Target in-plane stress of KLaTi2O6 (P4/mmm): scan over biaxial strain in the (001) plane

The question was at which biaxial strain in the (001) plane the in-plane stress of KLaTi2O6 (P4/mmm) would come to 3.72 GPa, with a tolerance of 0.70 GPa. Calculations with PET-OMAD-S in UPET were used to answer it. Runs were limited to -2, -1, +1 and +2 %, and the answer was sought among these settings only.

Starting at +2 %, the calculation returned 6.46 GPa.

Because more stretching needs more tensile stress, a value that was too high pointed towards -1 %. The run at -1 % gave -3.45 GPa.

The last two runs, joined by a straight line, pointed to about +1.2 %. The next run was therefore made at +1 %, the nearest available setting, and gave 3.26 GPa.

With this result inside the tolerance, the search was complete after three runs.